# Search over share of Se replaced by S for the target mean nearest-neighbour distance of LiIn2BiSe2 (I-4m2)

We looked for the share of Se replaced by S at which the mean nearest-neighbour distance of LiIn2BiSe2 (I-4m2) comes to 2.582 Å, allowing a tolerance of 0.002 Å. Each run used PBEsol in VASP. Bear in mind that we can only look at 0, 25, 50, 75 and 100 %, since those are the settings for which runs can be done here.

Starting from 50 %, the first result is 2.576 Å. Too low so far, and one point is not enough to choose a direction. The second run, at 0 %, gives 2.629 Å.

Since the runs at 0 % and 50 % bracket the target, we tried 25 %, which lies between them, and obtained 2.581 Å. This is within the tolerance of the target, so the search stops here after three runs. By interpolation between the runs, the value would equal 2.582 Å at roughly 24.5 %.